We asked at which shear strain between [100] and [010] the mean nearest-neighbour distance of HfTi2WC4 (C2/m) reaches 2.1790 Å, to within 0.0020 Å, and answered this with PBE calculations in SIESTA. Only the settings 0, +1.8, +3.6 and +5.4 % are accessible in these calculations.

Starting at 0 %, we obtain 2.1860 Å. Because the first run was made at an extreme setting and its value came out too high, the search can move in one direction only. With +1.8 %, the result is 2.1789 Å. With this, the target of 2.1790 Å is met within the tolerance, and the search is finished after two runs. Interpolation between the runs suggests that the value equals 2.1790 Å at about +1.77 %.